**Crystals of space group P4/mmm: screening for a given mean nearest-neighbour distance**

This page records a search among 12 crystals of space group P4/mmm for a mean nearest-neighbour distance of 3.0628 Å (tolerance 0.0400 Å). Calculations were done one by one with PW91 in SIESTA.

This table gives the mean atomic mass of each candidate, known before the search.

```
candidate  mean atomic mass (u)
Mg3ZnO4                   25.29
BaZrAl2O6                 37.85
Cd2SeS                    83.96
BaTiAl2O6                 33.52
LuGaIn2                  118.58
BaHfAl2O6                 46.58
SrCaSn2O6                 46.11
InAg                     111.34
SrZr2PbO6                 57.33
InTlSeS                  107.56
Al2NiRh                   53.89
Ta2PtW                   185.20
```

Among crystals of space group P4/mmm, a higher mean atomic mass has mostly gone with a larger mean nearest-neighbour distance in earlier results, so I let that guide which candidate to try.

1. I started with SrZr2PbO6, which gives 2.2575 Å.
2. Since the result is below the target, I picked LuGaIn2, with a higher mean atomic mass of 118.58 u. Its result is 3.1517 Å.
3. Drawing a straight line through the last two results points to a mean atomic mass near 112.49 u. I ran InAg, with 111.34 u, and got 3.0889 Å.

This is the crystal I was looking for, so the search ends here.